**Screening crystals that contain magnesium by formation energy**

To find which of 10 crystals that contain magnesium comes within 0.10 eV/atom of a formation energy of -0.84 eV/atom, I ran PBEsol in VASP for one candidate at a time. The mean nearest-neighbour distance for each candidate, from earlier calculations:

```
candidate       structure  mean nearest-neighbour distance (Å)
MgIn2SnAs4           Aem2                                 2.61
Mg2Sc6O             Fm-3m                                 2.43
MgPbS2               R-3m                                 2.72
MgZnCd2As2I2           Pm                                 2.57
LaMgTiO4             I4mm                                 1.92
LuYMgAl             F-43m                                 3.12
Mg2CdCu           Heusler                                 2.84
MgHfO3                R3c                                 2.03
GdMg2         cubic Laves                                 3.18
Mg4InSb              R-3m                                 2.85
```

The choice of candidates rests on earlier results for crystals that contain magnesium: those with a larger mean nearest-neighbour distance mostly have a higher formation energy.

Mg2CdCu comes first. The calculation gives -0.06 eV/atom.

The value is too high, so a smaller mean nearest-neighbour distance is needed. MgZnCd2As2I2, at 2.57 Å, gives -0.35 eV/atom.

The linear estimate from the last two results is a mean nearest-neighbour distance of about 2.11 Å. The closest remaining candidate is MgHfO3, at 2.03 Å, giving -3.30 eV/atom.

A straight line through the last two results puts the target at a mean nearest-neighbour distance of about 2.48 Å. Of those left, Mg2Sc6O comes nearest (2.43 Å), and it gives -0.69 eV/atom.

The search is finished without a match. Going by the results so far and the rule that guided the search, the mean nearest-neighbour distance of the wanted crystal should lie between 2.03 Å and 2.43 Å, and none of the untried candidates lies in that range. The closest result was that of Mg2Sc6O, at -0.69 eV/atom. This took four runs in total.